The question considered is which biaxial strain in the (001) plane brings the volume per atom of SrLaGa8 (C2/m) to 20.926 Å³, with a tolerance of 0.010 Å³. It is answered by r2SCAN calculations in GPAW 26.7.0. The search is restricted to the computed settings, namely 0, +0.5, +1 and +1.5 %.

At +1.5 %, the initial calculation yields 21.068 Å³.

As stretching a crystal usually gives it more volume, and the value obtained so far was too high, the search continued with +0.5 %. The result was 20.922 Å³.

The result is close enough to 20.926 Å³, so no further runs are needed. The search took two runs.